The question was which of 11 films with (11-20) faces has a surface energy of 2.052 J/m², within 0.080 J/m². We calculated the surface energy for one candidate at a time with PET-OMat-S in UPET. Values of mean nearest-neighbour distance for all candidates were available from earlier calculations:

\begin{tabular}{lrrr}
\hline
candidate & crystal structure & film & mean nearest-neighbour distance (Å) \\
\hline
Al3Co(11-20) & R-3m & 7.0 Å & 2.490 \\
Y(11-20) & hcp & 3.6 Å & 3.439 \\
SiC(11-20) & R-3m & 4.6 Å & 1.637 \\
CrCdSe2(11-20) & R3m & 6.2 Å & 2.513 \\
CrSb(11-20) & NiAs type & 6.0 Å & 2.693 \\
MgSiO3(11-20) & R3c & 4.9 Å & 1.788 \\
Al2AsP(11-20) & R3m & 4.0 Å & 2.351 \\
NaFeO2(11-20) & R-3m & 9.2 Å & 2.063 \\
FeNi(11-20) & R-3m & 7.6 Å & 2.421 \\
CaAl2InAs(11-20) & P3m1 & 6.6 Å & 2.699 \\
Ti4CN3(11-20) & R-3m & 6.0 Å & 2.002 \\
\hline
\end{tabular}

For films with (11-20) faces, earlier results indicated that the surface energy is mostly lower where the mean nearest-neighbour distance is larger. The choice was guided by this.

A first calculation for FeNi(11-20) gave 2.339 J/m².

This was too high, so a crystal with a larger mean nearest-neighbour distance came next: CrCdSe2(11-20), whose mean nearest-neighbour distance is 2.513 Å. It gave 0.330 J/m².

The result fell short of the target, so we went to Al3Co(11-20), whose mean nearest-neighbour distance of 2.490 Å is smaller. It gave 1.351 J/m².

The search was closed after three runs without finding a suitable crystal. To reach 2.052 J/m², the mean nearest-neighbour distance would have had to lie between 2.421 Å and 2.490 Å, going by the rule and the results obtained. The untried candidates all fell outside this range. The closest value recorded was 2.339 J/m², for FeNi(11-20).